The task was to set the pressure so that RbI (rock salt) had a density of 3.80 g/cm³, within 0.02 g/cm³. Calculations with MS2 in GPAW 26.7.0 answered it. We could run the calculations at 0, 0.5, 1 and 1.5 GPa and at no other settings.

The first run was at 0 GPa. It gave 3.45 g/cm³. So far the result was too low. It is known that pressure raises the density. That pointed to 1 GPa as the next setting. The run gave 3.73 g/cm³. We had moved the right way, though not enough. A run at 1.5 GPa gave 3.84 g/cm³. The target of 3.80 g/cm³ fell between the results for 1 GPa and 1.5 GPa. These were neighbours among the settings. Neither came within the tolerance. The search found no setting. The nearest result was 3.84 g/cm³, for 1.5 GPa. A linear estimate put the target at about 1.32 GPa.